Selection among crystals that contain silver by Fermi velocity

Candidates are calculated one after another until one has a Fermi velocity of 9.4 ×10⁵ m/s, within 0.3 ×10⁵ m/s. The pool holds 10 crystals that contain silver. The method is PBE in PySCF 2.15.1. Relaxation of the structures was done separately, with PBEsol. For each candidate, the mean atomic mass is known in advance:

```json
[
  {"candidate": "NbAg", "structure": "P4/mmm", "mean atomic mass (u)": 100.39},
  {"candidate": "Hf2Ag", "structure": "I4/mmm", "mean atomic mass (u)": 154.95},
  {"candidate": "AlCuAg", "structure": "P3m1", "mean atomic mass (u)": 66.13},
  {"candidate": "AgPt3", "structure": "Cu3Au type", "mean atomic mass (u)": 173.28},
  {"candidate": "CdAgSb", "structure": "half-Heusler", "mean atomic mass (u)": 114.01},
  {"candidate": "AlAg2Sn", "structure": "P-6m2", "mean atomic mass (u)": 90.36},
  {"candidate": "TbGaAg2", "structure": "Heusler", "mean atomic mass (u)": 111.10},
  {"candidate": "Al3Ag", "structure": "Cmmm", "mean atomic mass (u)": 47.20},
  {"candidate": "AgRh3", "structure": "P4/mmm", "mean atomic mass (u)": 104.15},
  {"candidate": "Al3Ag", "structure": "Cu3Au type", "mean atomic mass (u)": 47.20}
]
```

The choice of candidate follows a rule for crystals that contain silver. In earlier results, a higher mean atomic mass mostly came with a lower Fermi velocity.

First, TbGaAg2 is calculated. It gives 7.1 ×10⁵ m/s.

This is below the target. The next candidate should have a lower mean atomic mass. The choice is AlCuAg (66.13 u), which gives 9.4 ×10⁵ m/s.

This crystal is the one that was looked for.